Using r2SCAN in VASP 6.6.1, we work through 10 films with (010) faces, one at a time, in search of an electron affinity of 4.7 eV within 0.1 eV. Previous calculations already determine the band gap for every candidate, which the table summarises.

\begin{tabular}{lrrr}
\hline
candidate & crystal structure & film & band gap (eV) \\
\hline
SiGeSnN4(010) & P2\_1/m & 4.7 Å & 0.3 \\
HgP4(010) & P2\_1/c & 10.4 Å & 0.7 \\
AlGaIn4N6(010) & Cm & 15.3 Å & 1.0 \\
ZrHfO4(010) & Pc & 10.1 Å & 3.9 \\
Al4As3P(010) & Cm & 9.9 Å & 2.0 \\
MgSiN2(010) & Pna2\_1 & 12.9 Å & 3.5 \\
Sc3In2N5(010) & Immm & 9.1 Å & 1.7 \\
AlIn2Sb3(010) & Imm2 & 6.8 Å & 0.5 \\
AlGaIn2P4(010) & Cm & 6.0 Å & 0.9 \\
Zn5HgTe6(010) & Cm & 6.5 Å & 1.8 \\
\hline
\end{tabular}

Earlier results establish a rule that holds for films with (010) faces: as the band gap rises, the electron affinity mostly falls. This rule steers the search. We begin with ZrHfO4(010), which gives 3.4 eV. We continue with Al4As3P(010), whose band gap is smaller at 2.0 eV, because the last result is too low. This yields 3.7 eV. This is too low, so we turn to a crystal with a smaller band gap: AlGaIn2P4(010), with 0.9 eV, which gives 4.7 eV. The result matches the target within the tolerance, which identifies this crystal as the one sought.